We search 11 crystals that contain carbon for a band gap of 5.308 eV, within 0.200 eV, and calculate the band gap for one candidate at a time with G0W0@PBE in VASP 6.6.1. For the geometry, we rely on a prior relaxation with PBE.

Each candidate comes with a known mean atomic mass, listed in the table below.

| candidate | mean atomic mass (u) |
|---|---|
| Si3PbC4 (P3m1) | 42.4 |
| SiC3 (P6_3mc) | 16.0 |
| Si5GeC6 (P3m1) | 23.8 |
| Si2GePb3C6 (P31m) | 68.5 |
| SnCO4 (I-4) | 32.5 |
| LiC (Immm) | 9.5 |
| Ti2CO6 (C222) | 22.6 |
| SiC3 (P-4m2) | 16.0 |
| BaMgC2O6 (R-3m) | 28.2 |
| Si2CSO (Cc) | 23.2 |
| SiSnC2 (R3m) | 42.7 |

The choice follows a trend from earlier results. In crystals that contain carbon, the band gap is mostly smaller when the mean atomic mass is higher. We begin the search with SiC3 (P6_3mc). Its band gap comes out as 2.949 eV. This is below the target, so we pick a crystal with a lower mean atomic mass next: LiC, with a mean atomic mass of 9.5 u. It gives 5.485 eV. That is close enough to 5.308 eV, and the search ends with this crystal.